I want the share of Sn replaced by Si at which SnO2 (Pbcn) has a band gap of 1.7 eV, to within 0.2 eV. The runs are PBE calculations in VASP. The structures were relaxed beforehand with r2SCAN, not with the method used here. I can only run the calculations at 0, 25, 50, 75 and 100 %.

I start at 0 %, which gives 1.4 eV.
Result of the first run too low, and that run used the extreme setting at its end of the range. So I can only move one way. 25 % gives 1.8 eV.
That is within the tolerance, so I stop here after two runs.